Finding the pressure that gives SiPb2N2Cl2 (C2/m) a wanted volume per atom

We look for the pressure that brings the volume per atom of SiPb2N2Cl2 (C2/m) to 20.9 Å³, allowing a deviation of 0.2 Å³. The runs are rVV10 calculations carried out in the unnamed code. Calculations are available only at 0, 2, 4 and 6 GPa, so the answer has to be chosen from among these settings.

The first run, at 0 GPa, gives 22.3 Å³. As the value we have is too high, we use the fact that pressure lowers the volume per atom to decide where to go next. This points to 4 GPa, for which the calculation gives 19.5 Å³.

A linear estimate based on the last two runs gives about 2.0 GPa. The nearest possible setting, 2 GPa, yields 21.0 Å³. This meets the target of 20.9 Å³: at 2 GPa the result is 21.0 Å³, after three runs in all.